# Biaxial strain in the (111) plane needed for a target volume per atom of Cs2NaBiI6 (Fm-3m)

This search varies the biaxial strain in the (111) plane for Cs2NaBiI6 (Fm-3m). The target volume per atom is 49.780 Å³, within 0.070 Å³. Each run is a calculation with PBE in VASP. Only the settings -1.5, -0.75, 0, +0.75 and +1.5 % can be computed.

First run at 0 %. Result: 49.053 Å³. Result so far: too low. From physics, stretching a crystal usually gives it more volume. The search therefore continues with +0.75 %, which gives 49.402 Å³. The last two runs define a straight line. It meets the target near +1.56 %. The closest setting is +1.5 %, which gives 49.775 Å³. The target 49.780 Å³ is met within the tolerance. The search ends here.

All runs described above are given below, in order.

| strain (%) | volume per atom (Å³) |
|---|---|
| 0 | 49.053 |
| 0.75 | 49.402 |
| 1.5 | 49.775 |